Goal: find among 9 crystals of space group Cmmm a crystal whose volume per atom is 15.0 Å³, within 0.7 Å³. Each candidate was calculated separately with PBE in VASP. Each candidate's mean atomic mass was available before the search:

<table>
<tr><th>candidate</th><th>mean atomic mass (u)</th></tr>
<tr><td>LiSi2N2</td><td>18.2</td></tr>
<tr><td>PdGe</td><td>89.5</td></tr>
<tr><td>SrHf2O5</td><td>65.6</td></tr>
<tr><td>TaW</td><td>182.4</td></tr>
<tr><td>Lu2AlN3</td><td>69.8</td></tr>
<tr><td>CdHg</td><td>156.5</td></tr>
<tr><td>SbSe4</td><td>87.5</td></tr>
<tr><td>Sb2Se3</td><td>96.1</td></tr>
<tr><td>PdWSi5</td><td>61.5</td></tr>
</table>

We used a trend from earlier results for crystals of space group Cmmm: those with a higher mean atomic mass mostly have a larger volume per atom.

The search began with SbSe4. Its volume per atom was 31.0 Å³. Since the result was too high, we chose LiSi2N2, with a lower mean atomic mass (18.2 u). Its result was 10.1 Å³. The result fell short of the target, so we went to PdWSi5, whose mean atomic mass of 61.5 u is higher. It gave 15.0 Å³. It was within the tolerance, so this crystal was the one sought and the search stopped.